Matching a target substitution energy across point defects in crystals that contain germanium

We search 11 point defects in crystals that contain germanium for one with a substitution energy of 0.8 eV, within 0.1 eV, and calculate each candidate in turn with r2SCAN in VASP 6.6.1. For each candidate, we already know the change in volume per atom from previous calculations. The table collects these values.

```
candidate,crystal structure,defect,change in volume (%)
Li2GeO3,Cmc2_1,"Si-doped, cell of 36 atoms",-1.262
Si3Ge5,Pmm2,"Ga-doped, cell of 32 atoms",-0.022
GeC,P3m1,"Ga-doped, cell of 30 atoms",0.325
SiGe9,I-4m2,"Al-doped, cell of 30 atoms",0.393
Sc3GeN2,P6_3/mmc,"As-doped, cell of 36 atoms",3.924
Zn2SiGeP4,I-4,"Sn-doped, cell of 32 atoms",2.312
Si5Ge2C,I-4,"Mg-doped, cell of 32 atoms",1.797
TiPdGe,P-62m,"Sb-doped, cell of 27 atoms",2.149
Zn4Si3GeN8,P1,"O-doped, cell of 32 atoms",1.641
Ge3N4,Fd-3m,"Mn-doped, cell of 28 atoms",-0.297
SiGe3,P3m1,"Sn-doped, cell of 36 atoms",1.402
```

Earlier results for point defects in crystals that contain germanium show that those with a larger change in volume per atom mostly have a higher substitution energy. We use this to guide the choice.

We start with As-doped Sc3GeN2, which gives 3.3 eV. The result is too high. Next comes O-doped Zn4Si3GeN8, whose change in volume per atom is smaller at 1.641 %, and it yields 0.1 eV. From the last two points, a straight line gave about 2.140 % for the change in volume per atom at the target. Sb-doped TiPdGe, with 2.149 %, was nearest among those left and gave 0.4 eV. Fitting a straight line to the last two results gives about 2.826 % for the change in volume per atom. The closest candidate left is Sn-doped Zn2SiGeP4 (2.312 %), which yields 0.8 eV. So this crystal is the one we look for, found after four runs.